The question is which strain along [010] under uniaxial stress gives Ga6PN5 (Cm) a density of 5.578 g/cm³, within 0.006 g/cm³. It is answered by calculations with PBEsol, carried out in VASP. Calculations are available only at the following settings: 0, +1.5, +3 and +4.5 %.

Starting at +3 %, the result is 5.617 g/cm³. Because stretching a crystal usually lowers its density, a value that is too high points the search towards +4.5 %, where the result is 5.577 g/cm³. That is close enough to 5.578 g/cm³, and no further runs are made. In total two runs were needed.